**Looking for a crystal with a chosen density of states near the Fermi level among crystals that contain vanadium**

The question here was which of the 12 crystals that contain vanadium reaches a density of states near the Fermi level of 0.763 states/eV per atom to within 0.020 states/eV per atom. I used vdW-DF-cx in SIESTA and calculated the candidates one after the other. Before these calculations, I had relaxed the crystal structures with PBEsol.

I started from the known mean atomic mass of the candidates, listed below.

<table>
<tr><th>candidate</th><th>structure</th><th>mean atomic mass (u)</th></tr>
<tr><td>TaV2MoC4</td><td>C2/m</td><td>53.4</td></tr>
<tr><td>VPt3</td><td>I4/mmm</td><td>159.0</td></tr>
<tr><td>ZrVSi2</td><td>Pmmm</td><td>49.6</td></tr>
<tr><td>Ta2V3C5</td><td>P-6m2</td><td>57.5</td></tr>
<tr><td>VO2</td><td>P4_2/mnm</td><td>27.6</td></tr>
<tr><td>V3Au</td><td>Pm-3n</td><td>87.4</td></tr>
<tr><td>V4Ge5Sn</td><td>Imm2</td><td>68.6</td></tr>
<tr><td>VIr</td><td>P4/mmm</td><td>121.6</td></tr>
<tr><td>TaVSe5</td><td>I4mm</td><td>89.5</td></tr>
<tr><td>ZrVWC2</td><td>R3m</td><td>70.0</td></tr>
<tr><td>Ba2VSbO6</td><td>Fm-3m</td><td>54.3</td></tr>
<tr><td>TiVSi4</td><td>Amm2</td><td>35.2</td></tr>
</table>

Earlier results for crystals that contain vanadium show that those with a higher mean atomic mass mostly have a higher density of states near the Fermi level. I used this to guide my choice.

The search started with Ba2VSbO6, whose density of states near the Fermi level turned out to be 0.583 states/eV per atom.

To bring the result up, I went to V4Ge5Sn, which has a higher mean atomic mass (68.6 u). Its result was 0.754 states/eV per atom.

That meets the target of 0.763 states/eV per atom within the tolerance, so this is the crystal I wanted, found after two runs.